The candidates are 9 crystals that contain niobium. The goal is a maximum zone-centre phonon frequency without LO shift of 636 cm⁻¹, within 20 cm⁻¹. Each candidate is calculated separately with MACE-MPA-0 in MACE.

Each candidate has a mean nearest-neighbour distance from earlier calculations. These values are collected in the following table.

```
candidate,structure,mean nearest-neighbour distance (Å)
Nb4CN3,Cmmm,2.1957
NbSnPb2O6,Fm-3m,2.2204
SrNb2Pb3O9,P-3m1,2.1458
NbNi6Mo,P-6m2,2.5514
NbRhIr2O8,Imm2,1.9989
TaNbTe8,P422,2.8945
Nb3W2Mo,P3m1,2.7927
TiNbWN3,Pm,2.1461
HfNbO4,I4_1/a,2.0196
```

The choice of candidates is guided by earlier results for crystals that contain niobium. In these, the maximum zone-centre phonon frequency without LO shift is mostly lower when the mean nearest-neighbour distance is larger.

The first candidate is TiNbWN3. Its maximum zone-centre phonon frequency without LO shift comes out as 528 cm⁻¹. The target is higher than this result. The next choice is HfNbO4, whose mean nearest-neighbour distance is smaller, at 2.0196 Å. It gives 628 cm⁻¹. The target of 636 cm⁻¹ is met by this crystal. The search stops after two runs.